At which share of Co replaced by Zn does the lattice parameter a of Co2Pd (CdI2 type) reach 2.637 Å, within 0.002 Å? To answer this, calculations with PBE in VASP are run at several settings. The settings available for the runs are limited to 0, 5.56, 12.5 and 25 %.

A first calculation at 25 % returns 2.670 Å. With the first setting at the end of the range giving a value that is too high, there is only one direction left in which to look. The search therefore continues with 5.56 %, which yields 2.638 Å. This meets the target of 2.637 Å within the tolerance, and so the search is finished.